For C (diamond), the strain along [111] under uniaxial stress giving a uniaxial stress of −24.703 GPa, with a tolerance of 3.000 GPa, was searched for. The calculations were carried out at the PBEsol level using the unnamed plane-wave code. Calculations can be performed only at the following settings: -2.4, -1.2, +1.2 and +2.4 %.

Initially, −2.4 % was used, and −31.060 GPa was obtained. So far the result is too low. It is known that more stretching needs more tensile stress. Accordingly, +1.2 % is chosen as the next setting, and 13.961 GPa is obtained. The runs at −2.4 % and +1.2 % lie on either side of the target. Accordingly, −1.2 % was tried next, yielding −15.010 GPa. The search is ended without a suitable setting. For the neighbouring settings −2.4 % and −1.2 %, results on either side of −24.703 GPa were obtained, and neither lies within the tolerance. The nearest result, −31.060 GPa, was given by −2.4 %. Linear interpolation between the two places the target at about −1.9 %.